## The share of Bi replaced by Sb at which GeSnBi4Se8 (single layer) has the wanted lattice parameter b

Goal: find the share of Bi replaced by Sb at which GeSnBi4Se8 (single layer) has a lattice parameter b of 7.0005 Å (±0.0070 Å). All runs used PBEsol in VASP. Runs are only available at 0, 25, 50, 75 and 100 %.

At 100 % the result is 6.9214 Å. 50 % comes next, because the first run sat at the limit of the settings and fell short, leaving only one side. It gives 7.0032 Å.

That is close enough, so the search stops after two runs. Interpolated, the exact value 7.0005 Å falls at about 51.7 %.